The mean nearest-neighbour distance of Ti2ZnPd (P4/mmm) depends on the biaxial strain in the (001) plane. The aim is a value of 2.7034 Å, within 0.0007 Å. The runs use r2SCAN in the unnamed plane-wave code. Calculations are available only at -3, -2, -1 and 0 %.

A first calculation at 0 % yields 2.7136 Å. A result that is too high calls for a change of setting. The change is chosen because stretching a crystal usually moves its atoms apart. -1 % is taken next. It yields 2.7080 Å. A linear estimate from the last two runs puts the target near -1.8 %. The closest setting that can be used is -2 %. The run there gives 2.7035 Å. This value is close enough to the target. The search is complete.